The target is a substitution energy of -0.188 eV, with a tolerance of 0.040 eV, and the candidates are 8 gallium-doped crystals. Their substitution energy is calculated one by one with PET-OMAD-S+D3(BJ) in UPET. For each candidate, the change in volume per atom is already known from earlier calculations. These values are listed below.

| candidate | crystal structure | defect | change in volume (%) |
|---|---|---|---|
| GeC | P3m1 | Ga-doped, cell of 30 atoms | 0.5 |
| ZnCd3Se4 | P-43m | Ga-doped, cell of 32 atoms | 0.7 |
| InAs | zinc blende | Ga-doped, cell of 32 atoms | -1.4 |
| Al5In2Sb6As | Cm | Ga-doped, cell of 28 atoms | -0.2 |
| In5As4P | R3m | Ga-doped, cell of 30 atoms | -1.4 |
| Cu2ZnSnS4 | I-42m | Ga-doped, cell of 32 atoms | 0.5 |
| SiGeO4 | P-42_1m | Ga-doped, cell of 24 atoms | 1.1 |
| Cu2ZnSnSe4 | I-4 | Ga-doped, cell of 32 atoms | 2.4 |

Earlier results for gallium-doped crystals indicate that a larger change in volume per atom mostly goes together with a higher substitution energy. The choice of candidates was based on this. For Ga-doped ZnCd3Se4, the first candidate, the substitution energy is 0.408 eV. As this is above the target, the next candidate is Ga-doped InAs, whose change in volume per atom of -1.4 % is smaller. Its calculation yields -0.200 eV. This crystal therefore meets the target of -0.188 eV, and no further candidates need to be examined.